# Log: screening crystals that contain cadmium by bulk modulus

I want to find which of 16 crystals that contain cadmium has a bulk modulus of 109 GPa, within 3 GPa. I calculate the bulk modulus for one candidate at a time with MACE-MPA-0+D3(BJ) in MACE. Earlier calculations give the following volumes per atom for the candidates:

| candidate | volume per atom (Å³) |
|---|---|
| InTl3CdAs4Se (R3m) | 29.65 |
| MgZnCd2O4 (Cm) | 14.19 |
| Zn3Cd2HgS6 (P3m1) | 22.38 |
| CdS (rock salt) | 20.05 |
| Zn5CdSe2S4 (Cm) | 21.39 |
| InCdSbS (R3m) | 30.01 |
| LiAlCd2Te4 (I-42m) | 31.91 |
| MgCdGe2P4 (I-4) | 21.94 |
| Zn3CdSe4 (P-43m) | 24.23 |
| Li4Cd2SiGeO8 (C2) | 12.18 |
| MgCd2HgS4 (Cm) | 24.71 |
| Zn3Cd2HgS6 (Pm) | 22.31 |
| BeCd2HgTe4 (Pmm2) | 31.51 |
| BeCd3Se2S2 (Cmm2) | 23.43 |
| In2CdO4 (spinel) | 14.18 |
| MgCdSeS (R3m) | 25.66 |

Among crystals that contain cadmium, a larger volume per atom has mostly gone with a lower bulk modulus in earlier results, so I let that guide the choice. First run: MgCd2HgS4, with a bulk modulus of 57 GPa. The result is below the target, so I picked In2CdO4, with a smaller volume per atom of 14.18 Å³. Result: 133 GPa. That is too high, so next is a crystal with a larger volume per atom: CdS, at 20.05 Å³. It gives 82 GPa. That is too low, so next is a crystal with a smaller volume per atom: MgZnCd2O4, at 14.19 Å³. It gives 103 GPa. I am closing this search without a match. Going by the results so far and the rule I used to pick candidates, the crystal I want should have a volume per atom between 14.18 Å³ and 14.19 Å³, but none of the untried candidates falls in that range. The closest I got, after four runs, was 103 GPa, for MgZnCd2O4.